Selecting a crystal from crystals of three elements by its band gap

We search 15 crystals of three elements for a crystal with a band gap of 1.988 eV, accepting deviations up to 0.100 eV. Each candidate is calculated separately with PBEsol0 in VASP. As a preliminary step, the crystal structures had been relaxed with LDA, and these structures were then used unchanged. Already available for every candidate is the mean atomic mass, listed in the following table.

| candidate | structure | mean atomic mass (u) |
|---|---|---|
| Sn4Te3Se | R-3m | 117 |
| ZrHfO4 | P-4m2 | 56 |
| Zn5CdSe6 | P3m1 | 76 |
| NaLi2Sb | Heusler | 40 |
| NaLi2As | Heusler | 28 |
| Cd2TeSe | P-4m2 | 108 |
| NaLi2Bi | Heusler | 61 |
| Pb2SeS | R-3m | 131 |
| HgZnTe2 | R3m | 130 |
| Pb2SeS | P-1 | 131 |
| ZrTiO4 | P-4m2 | 34 |
| MgZnO2 | P-4m2 | 30 |
| ZnGeN2 | R3m | 42 |
| Al2AsP | R3m | 40 |
| GeSnO4 | Pmn2_1 | 43 |

Among crystals of three elements, a higher mean atomic mass has in earlier results mostly gone together with a smaller band gap. The search uses this to decide which candidate to try. For GeSnO4, with which the search opens, the result is 3.793 eV. This is too high, so the next candidate should have a higher mean atomic mass. We choose Cd2TeSe, whose mean atomic mass is 108 u, and obtain 1.974 eV. This crystal thus meets the target within the tolerance, which concludes the search after two runs.